Find the biaxial strain in its plane at which Al2BN3 (single layer) has a band gap of 4.25 eV, within 0.01 eV. The runs use HSE06@PBE in GPAW 26.7.0. All crystal structures had first been relaxed with PBEsol. The search is restricted to -2, -1, 0, +1 and +2 %, since no other settings can be run.

Run 1, at 0 %, gives 4.38 eV. Too high. A single run does not tell the direction, so we try +2 % as well and get 4.25 eV. The result meets the target 4.25 eV within the tolerance, so no further run is needed.